## Search among crystals of space group P4/nmm for a chosen density of states near the Fermi level

The aim is to find, among 8 crystals of space group P4/nmm, a crystal whose density of states near the Fermi level is 0.52 states/eV per atom to within 0.01 states/eV per atom. The density of states near the Fermi level was computed with rVV10 in VASP 6.6.1, one candidate at a time.

The following table gives the known mean atomic mass of each candidate.

| candidate | mean atomic mass (u) |
|---|---|
| HfAg | 143 |
| CuGeO2 | 42 |
| ZrCu | 77 |
| CuO | 40 |
| FeTe | 92 |
| TiAg | 78 |
| CuSnO2 | 54 |
| ZrIn | 103 |

In earlier results for crystals of space group P4/nmm, the mean atomic mass and the density of states near the Fermi level mostly rise together, so that a higher mean atomic mass goes with a higher density of states near the Fermi level. We use this to pick candidates.

The search begins with HfAg. Its density of states near the Fermi level is 0.56 states/eV per atom. This is above the target, so we turned to ZrIn, whose mean atomic mass of 103 u is lower. Its result is 1.34 states/eV per atom. The result for ZrIn moved away from the target, against the rule of thumb, so the mean atomic mass is not all that matters here. The search continues nonetheless. Since the result is too high, we moved to a lower mean atomic mass and calculated CuO (40 u), obtaining 0.52 states/eV per atom. This crystal is the one we were looking for, and the search ends here.